Calculations with PBE, performed in CP2K, are used to find the biaxial strain in the (0001) plane at which LaAl2BiO6 (R32) has a band gap of 2.544 eV, allowing a deviation of 0.001 eV. Calculations are available only at the settings -4.5, -3, -1.5 and 0 %.

The search begins at 0 %, where the result is 2.421 eV. The result of the first run, made at an end of the range, is too low. Only settings on one side are left, and -3 % comes next, giving 2.542 eV. A further step in the same direction is needed, as the target was not yet reached. At -4.5 %, the result is 2.544 eV. That result is within the tolerance, and the search is complete after three runs.